## Mean nearest-neighbour distance of LiOsO3 (R-3c) versus biaxial strain in the (0001) plane: search for a target value

Target: a mean nearest-neighbour distance of 1.926 Å for LiOsO3 (R-3c), within 0.006 Å. The biaxial strain in the (0001) plane is varied, and each run is calculated with r2SCAN in VASP. Only the settings -3, -1.5, 0, +1.5 and +3 % are accessible to the calculations.

A first run at 0 % gives 1.908 Å. The value so far is too low. Since stretching a crystal usually moves its atoms apart, the next setting is +1.5 %, which gives 1.940 Å. The target of 1.926 Å lies between the results for 0 % and +1.5 %, which are neighbouring settings, yet neither result is within tolerance. The search ends without a match. The nearest result, 1.940 Å, comes from +1.5 %. Linear interpolation places the target at about +0.8 %.